## Finding the biaxial strain in the (001) plane that gives Al3BN4 (P-43m) a chosen maximum zone-centre phonon frequency without LO shift

For Al3BN4 (P-43m), the biaxial strain in the (001) plane is to be found at which the maximum zone-centre phonon frequency without LO shift comes to 750.54 cm⁻¹ ± 0.60 cm⁻¹. Each setting is calculated with PBEsol in VASP. Within this protocol, a run can be made at each of 0, +1.2, +2.4 and +3.6 %, and at no setting outside this list.

Run 1 is made at 0 %. It gives 759.13 cm⁻¹. The value obtained at the extreme setting used first is too high. This leaves only the settings on one side to be examined, beginning with +2.4 %, for which the calculation gives 750.12 cm⁻¹. With this the target of 750.54 cm⁻¹ is met within the tolerance, and the search is complete. An exact value of 750.54 cm⁻¹ would, by interpolation, lie at about +2.29 %.